## A search of films that contain phosphorus for a specified ionisation energy

We screen 14 films that contain phosphorus for an ionisation energy of 6.64 eV, allowing 0.10 eV, with sequential PBE0@PBE calculations in GPAW 26.7.0. Before computing these values, we optimize the structures with PBEsol. Earlier calculations provide the band gap of each candidate, listed in the following table.

```
candidate,crystal structure,film,band gap (eV)
Al2AsP(11-20),R3m,9.9 Å,2.12
RbBa2PCl2(11-20),P-6m2,8.9 Å,2.20
Al2GaAs2P(11-20),P3m1,7.9 Å,2.44
GaP(110),zinc blende,7.7 Å,2.53
Al2InAsP2(11-20),P3m1,6.0 Å,1.84
SrLi4P2(10-10),R-3m,6.1 Å,1.35
Al2GaIn3As3P3(010),Cm,18.4 Å,2.35
YPO4(100),–,"10 Å, O at the surface",7.56
AlIn4As3P2(100),C2,18.7 Å,2.11
InP(110),zinc blende,6.2 Å,1.80
GaIn2As2P(010),Cm,6.2 Å,1.70
AlP(11-20),wurtzite,7.7 Å,3.26
AlIn2SbP2(100),Imm2,10.5 Å,1.95
Si2Ge2PN3O2(100),–,"10 Å, P at the surface",3.73
```

For films that contain phosphorus, a larger band gap mostly goes with a higher ionisation energy in earlier results. We use this trend to choose the next candidate.

The first candidate is GaP(110), whose ionisation energy comes out at 6.15 eV. This is too low, so we turn to a crystal with a larger band gap: AlP(11-20), with a band gap of 3.26 eV, gives 6.69 eV. This makes it the crystal sought, and the search stops here.